For GeO2 (rutile), the biaxial strain in the (001) plane is sought that gives a basal-plane lattice thermal conductivity at 300 K of 39 W/(m K), with a tolerance of 1 W/(m K). All runs use PBEsol in VASP. The available settings are limited to -1.2, 0, +1.2 and +2.4 %, and each run uses one of these.

Starting at +2.4 %, the calculation yields 20 W/(m K). Since the result at the extreme setting was already too low, the search continues on the one remaining side with +1.2 %, which gives 27 W/(m K). The last two runs, joined by a straight line, place the target at about -0.9 %. At -1.2 %, the nearest setting available, the result is 39 W/(m K). With this result inside the tolerance, the search is concluded.

All calculations performed are summarised in the following table, in chronological order.

<table>
<tr><th>strain (%)</th><th>basal-plane lattice thermal conductivity at 300 K (W/(m K))</th></tr>
<tr><td>2.4</td><td>20</td></tr>
<tr><td>1.2</td><td>27</td></tr>
<tr><td>-1.2</td><td>39</td></tr>
</table>